# TiTaNbRu3 (Pmm2): reaching a target volume per atom by varying the pressure

The question here is at which pressure the volume per atom of TiTaNbRu3 (Pmm2) reaches 14.803 Å³, within 0.020 Å³. Calculations with PBEsol in the unnamed code answer it. One thing to be aware of is that the setting cannot be varied freely. Runs are possible at 0, 2, 4 and 8 GPa and at no other values.

The first run, at 0 GPa, gives 15.040 Å³. The current result is too high, and pressure lowers the volume per atom. Putting those two together, the next setting to try was 4 GPa. It gave 14.810 Å³. Since this is within the tolerance, the search is finished, with two runs in total.